# Worked example: which biaxial strain in the (001) plane yields the wanted volume per atom for ZrPt3Si2Ge2 (Pm)

Problem: at which biaxial strain in the (001) plane does the volume per atom of ZrPt3Si2Ge2 (Pm) reach 17.084 Å³, within 0.010 Å³? We answer this with calculations using PET-MAD-S 1.6 in UPET. Runs are possible only at the settings -2, -1, 0, +1 and +2 %.

We begin at 0 %. The result is 16.978 Å³. We have a value that is too low. It is known that stretching a crystal usually gives it more volume. That points the search toward +2 %. With +2 % we obtain 17.108 Å³. The results at 0 % and +2 % bracket the target. The next run is at +1 %, between the two. This gives 17.040 Å³. The settings +1 % and +2 % are neighbours. The target 17.084 Å³ lies between their results. Neither result is within the tolerance, however. The closer of the two is +2 %, with 17.108 Å³. A straight line between the two results reaches the target at about +1.6 %.